The question for VPt2 (Immm) is at which biaxial strain in the (100) plane its Fermi velocity reaches 4.730 ×10⁵ m/s, within 0.010 ×10⁵ m/s. We are answering it with PBE calculations in Elk 10.4.9. For the geometry, we relied on structures relaxed earlier with r2SCAN. We can carry out the calculations at -1.2, 0, +1.2 and +2.4 %, and at no other settings.

The first run, at 0 %, gives 4.599 ×10⁵ m/s. Since the value is too low and one run can't show the direction, we checked +2.4 % as well, which gives 4.734 ×10⁵ m/s. That result falls inside the tolerance, which completes the search.